Adjusting pressure to reach a target minimum direct gap in SiGeO4 (Cmmm)

Goal: find the pressure at which the minimum direct gap of SiGeO4 (Cmmm) equals 2.93 eV to within 0.02 eV. Method: PBE calculations in FLEUR. Runs can be done at 0, 2, 4, 6 and 8 GPa, and at no other setting.

At 2 GPa, the first run gives 2.82 eV. This is too low. One run does not show which direction to go, so a second run is made at 6 GPa. It gives 3.02 eV. A linear estimate from the last two runs puts the target near 4.2 GPa. We use the closest available setting, 4 GPa. It gives 2.92 eV. No further runs are needed, because this value is within the tolerance. In total, the search took three runs.